# Matching a required formation energy within a set of crystals that contain gallium

Among 11 crystals that contain gallium, a crystal with a formation energy of -0.564 eV/atom, within 0.020 eV/atom, was sought. Candidates were calculated one after another using PET-OMAD-S in UPET.

For each candidate, mean nearest-neighbour distance was available from earlier calculations and is shown here.

```
candidate       structure  mean nearest-neighbour distance (Å)
Al2Ga2Se3S3            Cm                               2.3624
Ga2In2Bi2SbAs         R3m                               2.6895
MgGaTe2I             P2/m                               2.7983
Al4GaIn3As8          Amm2                               2.4919
GaCu3            P6_3/mmc                               2.5582
Ga2HgSe4              I-4                               2.4565
Al3Ga3Sb2As2P2         Pm                               2.4396
Ga4Sb3P              Pmm2                               2.5060
GaInCu2S4           I-42m                               2.3030
Ga5AsP4               R3m                               2.3607
Li2Ga2InAs           P3m1                               2.7015
```

The choice was guided by earlier results for crystals that contain gallium: in most of them, a larger mean nearest-neighbour distance came with a higher formation energy.

The search began with Ga4Sb3P, whose formation energy came out as -0.162 eV/atom. The result was above the target, so the next candidate had a smaller mean nearest-neighbour distance. This was GaInCu2S4 (2.3030 Å), which gave -0.561 eV/atom. This crystal met the tolerance, and the search ended with it. In total, two runs were made.